## Finding the share of S replaced by Se that gives YS (rock salt) a wanted Debye temperature

We look for the share of S replaced by Se that brings the Debye temperature of YS (rock salt) to 345.8 K, allowing a deviation of 4.0 K. The runs are PBEsol calculations carried out in Quantum ESPRESSO 7.5. Here the available settings are 0, 25, 50 and 75 %, and results exist for no others.

Starting at 75 %, the result is 300.9 K. We started at one end of the available settings, and the value there is too low. Only the settings on the opposite side can help, so the next run uses 25 % and yields 348.4 K. The result agrees with 345.8 K to within the tolerance, and no further runs are needed.